Matching a target band gap among crystals of space group Cm

The aim is to find, among 12 crystals of space group Cm, one with a band gap of 1.38 eV, to within 0.07 eV. Candidates are calculated one after another with LDA, using SIESTA. Below, the candidates are listed with their known mean atomic masses.

```
candidate      mean atomic mass (u)
GaInSb2Te2Se4                 99.91
Rb3Ge3I6Br2Cl                 95.40
Al3Ga3Sb2As3P                 65.78
TaNb3O10                      44.26
TaNb3N4O4                     48.31
AlIn5As2P4                    72.90
AlGa4Sb2P3                    64.23
TiWTe4                       123.68
In4SbAs3                     100.73
ScAlGa2O6                     30.74
CrW3O12                       49.72
AlIn5Sb4As2                  103.16
```

The choice is guided by a trend seen earlier for crystals of space group Cm. Those with a higher mean atomic mass mostly show a smaller band gap.

The first candidate is TaNb3N4O4, with a band gap of 1.70 eV.

Above the target. Next is AlGa4Sb2P3, with a mean atomic mass of 64.23 u, which is higher. The calculation gives 0.53 eV.

Through the last two results a straight line suggests a mean atomic mass near 52.66 u. CrW3O12, at 49.72 u, is the nearest of the remaining candidates and gives 0.97 eV.

The runs are finished, with no crystal reaching the target. The search rule and the results collected so far suggest a mean atomic mass between 48.31 u and 49.72 u. Among the candidates not yet tried, none falls between these two values. The best result came from TaNb3N4O4, at 1.70 eV.